# The search for a given minimum direct gap among crystals that contain sulfur

The question considered here is which of 14 crystals that contain sulfur reaches a minimum direct gap of 0.162 eV to within 0.030 eV. Calculations in VASP 6.6.1 with LDA address it, candidate by candidate. Structural relaxation had been carried out beforehand with r2SCAN+rVV10, and the resulting structures were used without further change.

The table below gives the mean atomic mass of the candidates, known before the search begins.

| candidate | structure | mean atomic mass (u) |
|---|---|---|
| H2C9S2I2N2 | P-1 | 27 |
| Ge2SeS | Pmn2_1 | 64 |
| GeSnSeS | Pm | 76 |
| WMo3Te5S3 | Cm | 100 |
| Mo4Te5S3 | Cm | 93 |
| Sn2SeS | Pmn2_1 | 87 |
| Pb3SO6 | Cmcm | 75 |
| WMo3S8 | Pmm2 | 61 |
| PtSnSe2S2 | C2/m | 89 |
| PtSn2Se3S3 | Cm | 85 |
| WMoTeS3 | P2_1/m | 84 |
| ScGe2SbS5 | P3m1 | 52 |
| Pb2SeS | P4/nmm | 131 |
| WMoSeS3 | Pm | 76 |

Earlier results for crystals that contain sulfur show that those with a higher mean atomic mass mostly have a smaller minimum direct gap. This tendency guides the choice of candidates here.

1. As the first candidate, ScGe2SbS5 is calculated, yielding a minimum direct gap of 0.813 eV.
2. Since the result exceeds the target, the next candidate is chosen with a higher mean atomic mass. This is GeSnSeS, with a mean atomic mass of 76 u, and its calculation yields 0.921 eV.
3. The value obtained for GeSnSeS moved in the wrong direction, indicating that the mean atomic mass is not all that governs the result. To lower the result, a candidate with a higher mean atomic mass is selected, namely WMo3Te5S3 (100 u). It yields 0.771 eV.
4. The result is above the target, which points to a crystal with a higher mean atomic mass. For Pb2SeS, with a mean atomic mass of 131 u, the value obtained is 0.164 eV.

Pb2SeS meets the target with 0.164 eV, after four runs.